The problem is to find the biaxial strain in the (0001) plane at which the Fermi velocity of Lu (hcp) reaches 3.104 ×10⁵ m/s, within 0.006 ×10⁵ m/s. Calculations with PBEsol in the unnamed code are used to answer it. Calculations are available only at the following settings: 0, +1, +2 and +3 %.

The first run, at 0 %, gives 3.053 ×10⁵ m/s. The first run was placed at one end of the range of settings, and its result came out too low. Only settings on one side are left to try, so the search moves to +1 %, which gives 3.108 ×10⁵ m/s. The result therefore meets the target within the tolerance. In total, two runs were needed. For reference, interpolation between the runs gives about +0.93 % as the setting for exactly 3.104 ×10⁵ m/s.